Selecting among crystals that contain cadmium by Young's modulus

The aim is a crystal among 12 crystals that contain cadmium whose Young's modulus is 38 GPa, within 3 GPa. The Young's modulus is obtained with SevenNet-0 in SevenNet for one candidate after another. Earlier calculations provide the volume per atom of all candidates. They are listed here.

| candidate | structure | volume per atom (Å³) |
|---|---|---|
| MgZn2CdS4 | Cm | 22.378 |
| Cd2GeSnO6 | R3 | 12.706 |
| LiCdF3 | cubic perovskite | 17.201 |
| Cd8Ni3Ir3 | C2/m | 17.728 |
| Sc2Cd3O6 | R3m | 14.862 |
| Cd2HgSe3 | Imm2 | 30.306 |
| ZnCdSn2O4 | P4/mmm | 14.337 |
| ZnCd4HgS6 | Cm | 25.322 |
| ZnBe2Cd2Te5 | R3m | 29.066 |
| CaMg2ZnCd2O6 | Cm | 14.682 |
| CdO | rock salt | 13.684 |
| Mg4ZnCdO6 | C2/m | 10.443 |

Earlier results for crystals that contain cadmium show that those with a larger volume per atom mostly have a lower Young's modulus. This trend guided the choice of candidates.

1. The first candidate is Sc2Cd3O6, with a Young's modulus of 76 GPa.
2. Too high, so the search moves to a larger volume per atom. MgZn2CdS4, with 22.378 Å³, gives 61 GPa.
3. The target lies below this value, so ZnCd4HgS6, at a larger volume per atom of 25.322 Å³, is calculated next: 43 GPa.
4. This is too high, so a crystal with a larger volume per atom is next: ZnBe2Cd2Te5, at 29.066 Å³. It gives 37 GPa.

This crystal meets the target of 38 GPa, so the search stops here.